At which uniaxial strain along z does the band gap of SiC (wurtzite) reach 2.22 eV, within 0.01 eV? We answer this with calculations using PBE in the unnamed plane-wave code. For this question, the set of allowed settings is fixed: 0, +0.6, +1.2, +1.8, +2.4 and +3 %.

Run 1 is at 0 % and gives 2.31 eV. The result of the first run, made at the edge of the range of settings, was above the target. This leaves settings on one side only. Of these, +1.2 % is run next, with the result 2.25 eV.

A straight line through the last two runs reaches the target at about +1.80 %. The nearest available setting is +1.8 %, and it gives 2.22 eV. No further runs are needed, because this value is within the tolerance. In total, the search took three runs.